Finding the biaxial strain in the (001) plane that gives TiGa (P4/mmm) a chosen maximum zone-centre phonon frequency without LO shift

Using PBEsol in Quantum ESPRESSO 7.5, we look for the biaxial strain in the (001) plane that brings the maximum zone-centre phonon frequency without LO shift of TiGa (P4/mmm) to 275.6 cm⁻¹, within 0.2 cm⁻¹. The runs can only be made at the following settings: -2.4, -1.2, 0, +1.2 and +2.4 %.

The search begins with a run at 0 %, which gives 273.1 cm⁻¹.

This is too low, and a single run does not show which way to go. So a second run is made at +2.4 %. It gives 267.0 cm⁻¹.

A linear estimate from the last two runs puts the target near −1.0 %. The nearest setting we can use is −1.2 %. It gives 275.1 cm⁻¹.

The value moved toward the target, though not far enough. So we continue to −2.4 %, which gives 275.7 cm⁻¹.

This meets the tolerance, and the search finishes.

An interpolation between the runs places the exact value of 275.6 cm⁻¹ near −2.20 %.

For reference, the following table collects every run from this section in the order they were made.

```
strain (%)  max. phonon at Γ, no LO shift (cm⁻¹)
0                                          273.1
2.4                                        267.0
−1.2                                       275.1
−2.4                                       275.7
```